Setting the lattice parameter a of ZrMoCN (R3m) by varying the pressure

The question is which pressure gives ZrMoCN (R3m) a lattice parameter a of 3.1609 Å, with a tolerance of 0.0020 Å. r2SCAN calculations in VASP 6.6.1 settle it. The available settings are 0, 3, 6 and 12 GPa. No other setting can be run.

The first run, at 0 GPa, gives 3.1826 Å.

It is known that pressure usually shortens the lattice parameters. Because the current value is too high, the next run used 6 GPa and obtained 3.1620 Å.

This is within the tolerance. The search is complete after two runs.